The task is to find the shear strain between [001] and [110] at which the band gap of Mg4Se3S (Pm-3m) reaches 1.76 eV, within 0.01 eV. Each run is a PBE calculation in VASP 6.6.1. Only the settings 0, +1.2, +2.4 and +3.6 % are supported for runs.

Starting at +1.2 %, the run returns 1.82 eV. Too high, but a single run cannot show which way to move. The second run, at 0 %, yields 1.88 eV. A straight line through the last two runs reaches the target at about +2.4 %. The nearest available setting is +2.4 %, which gives 1.76 eV. That lies within the tolerance, which ends the search.